Calculations with PBEsol, run in VASP, were used to find the thickness of a film with (110) faces that brings the electron affinity of YSc4N5 (I4/m) to 3.817 eV, allowing a deviation of 0.050 eV. For this question the available runs cover 5.1, 10.2, 15.3 and 20.4 Å only.

The opening run is made at 15.3 Å and comes out at 3.657 eV. This is too low, and since a single run does not show which way to go, a second one is made at 10.2 Å, giving 3.434 eV.

The value moved in the wrong direction, so the search turns around to 20.4 Å, which yields 3.794 eV. The answer is therefore 20.4 Å, with a value of 3.794 eV, reached in three runs.